## Among films with (10-11) faces: finding a crystal with a given ionisation energy

The question was which of 11 films with (10-11) faces had an ionisation energy of 9.330 eV, within 0.100 eV. We calculated the ionisation energy one candidate at a time, with HSE06@PBE in GPAW. The geometries came from an earlier relaxation with PBE. The band gap of every candidate was already known from earlier calculations. Here they are.

```json
[
  {"candidate": "BaAg2S2(10-11)", "crystal structure": "P-3m1", "film": "13.5 Å", "band gap (eV)": 1.95},
  {"candidate": "In2S3(10-11)", "crystal structure": "R-3c", "film": "8.2 Å", "band gap (eV)": 2.18},
  {"candidate": "Rb2O(10-11)", "crystal structure": "R-3m", "film": "7.3 Å", "band gap (eV)": 1.67},
  {"candidate": "Na2Nb2SeO5(10-11)", "crystal structure": "–", "film": "9 Å, Se at the surface", "band gap (eV)": 3.80},
  {"candidate": "In2O3(10-11)", "crystal structure": "R-3c", "film": "4.6 Å", "band gap (eV)": 2.38},
  {"candidate": "LiNbO3(10-11)", "crystal structure": "R-3", "film": "4.3 Å", "band gap (eV)": 5.02},
  {"candidate": "NaNbO3(10-11)", "crystal structure": "–", "film": "9 Å, O at the surface", "band gap (eV)": 5.74},
  {"candidate": "Na2Nb2SO5(10-11)", "crystal structure": "–", "film": "9 Å, S at the surface", "band gap (eV)": 4.27},
  {"candidate": "ZnSnO3(10-11)", "crystal structure": "R-3", "film": "8.8 Å", "band gap (eV)": 2.69},
  {"candidate": "Al2O3(10-11)", "crystal structure": "R-3c", "film": "6.0 Å", "band gap (eV)": 6.61},
  {"candidate": "Ga2O3(10-11)", "crystal structure": "R-3c", "film": "8.4 Å", "band gap (eV)": 3.39}
]
```

Among films with (10-11) faces, a larger band gap had mostly gone with a higher ionisation energy in earlier results. We used this to choose.

First came Na2Nb2SO5(10-11). Its ionisation energy was 7.129 eV. The value fell short, so we moved to a larger band gap. Al2O3(10-11), at 6.61 eV, gave 9.377 eV. That result lay within the tolerance. This was the crystal looked for, found after two runs.